## The strain along [1-100] under uniaxial stress at which Si6SnC7 (R3m) reaches a chosen uniaxial stress

Problem: find the strain along [1-100] under uniaxial stress for which the uniaxial stress of Si6SnC7 (R3m) is 6.232 GPa, within 1.000 GPa. Method: calculations with PBEsol, carried out in VASP 6.6.1. We are restricted to runs at -3, -1.5, +1.5 and +3 %.

At -3 %, the first calculation gives -12.559 GPa. The value so far is too low. Since more stretching needs more tensile stress, the next setting to try is -1.5 %, which gives -6.212 GPa.

From a straight line through the two latest points, the target should be near +1.4 %. At +1.5 %, the nearest possible setting, we get 5.996 GPa. No more runs are needed, since this result is within the tolerance of the target.

Here are all the runs in the sequence in which they were done.

| strain (%) | uniaxial stress (GPa) |
|---|---|
| -3 | -12.559 |
| -1.5 | -6.212 |
| 1.5 | 5.996 |